# Screening of crystals of space group C2/m that contain sulfur by density

A density of 3.98 g/cm³, within 0.20 g/cm³, is the target of this search among 13 crystals of space group C2/m that contain sulfur. For each candidate, the density is obtained from a separate r2SCAN calculation in VASP. For all candidates, the mean atomic mass is available in advance, as listed below.

| candidate | mean atomic mass (u) |
|---|---|
| Zn4Te2SeS | 78.47 |
| Pb6Te3Se2S | 151.33 |
| Mg2ZnCdS4 | 44.33 |
| TiPt2SnS8 | 67.77 |
| Cs8TeSeS2 | 111.16 |
| NaAu3S2 | 113.00 |
| ZrPt2SnS8 | 71.38 |
| Pb6Te2SeS3 | 139.46 |
| ZrTi2SnS8 | 46.85 |
| SnPb3S4 | 108.57 |
| HfPt2SnS8 | 78.65 |
| RbAu3S2 | 123.42 |
| KAu3S2 | 115.69 |

Among crystals of space group C2/m that contain sulfur, earlier results show that the density is mostly higher where the mean atomic mass is higher. The candidates are chosen with this in mind.

For Pb6Te2SeS3, the first candidate, the calculated density is 7.81 g/cm³. This result is above the target, so a crystal with a lower mean atomic mass is taken next: TiPt2SnS8, whose mean atomic mass is 67.77 u. It gives 5.34 g/cm³. A lower mean atomic mass is sought in the next candidate because the last result lies above the target. This leads to Mg2ZnCdS4, with 44.33 u, which gives 4.10 g/cm³. This is within the tolerance around the target of 3.98 g/cm³, so this crystal is the one sought. The search is ended after three runs.